# Effective electron mass across crystals that contain rubidium: searching for a target value

We have 14 crystals that contain rubidium and want the one whose effective electron mass is 0.379 mₑ, give or take 0.020 mₑ. Each candidate is calculated separately with r2SCAN in VASP. Earlier calculations give the following minimum direct gaps for the candidates:

| candidate | structure | minimum direct gap (eV) |
|---|---|---|
| RbAlC2O6 | R-3 | 5.57 |
| RbZn2BBr2O3 | R32 | 4.49 |
| RbSnBr3 | cubic perovskite | 0.62 |
| RbSrCO3F | P-6m2 | 4.76 |
| Rb2K2Br2O | I4/mmm | 1.31 |
| RbZn2BO3F2 | R32 | 4.46 |
| RbCdHCO3 | P-6m2 | 1.58 |
| Rb2KAlF6 | Fm-3m | 7.63 |
| Rb2PtCl6 | Fm-3m | 2.12 |
| CsRbPtI6 | F-43m | 0.70 |
| RbYSeO | Pmm2 | 1.20 |
| RbSn2As3O12 | R-3 | 3.37 |
| Rb4HgP2 | R-3m | 1.20 |
| RbTaN2 | R-3m | 2.10 |

Looking at earlier results for crystals that contain rubidium, the ones with a larger minimum direct gap mostly show a larger effective electron mass, so the minimum direct gap serves as a guide in the choice.

1. For RbTaN2, the first one tried, the effective electron mass is 0.471 mₑ.
2. To bring the value down, the next candidate needs a smaller minimum direct gap. That is Rb2K2Br2O, with 1.31 eV, which gives 0.400 mₑ.
3. The result is above the target, so I moved to a crystal with a smaller minimum direct gap, namely RbYSeO (1.20 eV). That gives 0.412 mₑ.
4. So RbYSeO didn't follow the trend. Its result is further off, and the minimum direct gap is evidently not all that counts. To bring the value down, the next candidate needs a smaller minimum direct gap. That is CsRbPtI6, with 0.70 eV, which gives 0.384 mₑ.

So this crystal is the one, found after four runs.